### Pressure as a route to a target lattice parameter c in TiSnPb2O6 (P4/mmm)

For TiSnPb2O6 (P4/mmm), we seek the pressure at which the lattice parameter c comes to 7.852 Å within 0.005 Å, using LDA calculations in SIESTA. Calculations are available only at 0, 3, 6 and 9 GPa, so the answer must be chosen from these settings.

A first calculation at 0 GPa yields 7.923 Å.
The value so far is too high. Since pressure usually shortens the lattice parameters, the next run uses 3 GPa, which gives 7.884 Å.
The last two points, joined by a straight line, meet the target at roughly 5.5 GPa. The closest available setting is 6 GPa, with a result of 7.850 Å.
With this result inside the tolerance, the search stops.

For reference, the runs described above are listed below in the order of execution.

| pressure (GPa) | c (Å) |
|---|---|
| 0 | 7.923 |
| 3 | 7.884 |
| 6 | 7.850 |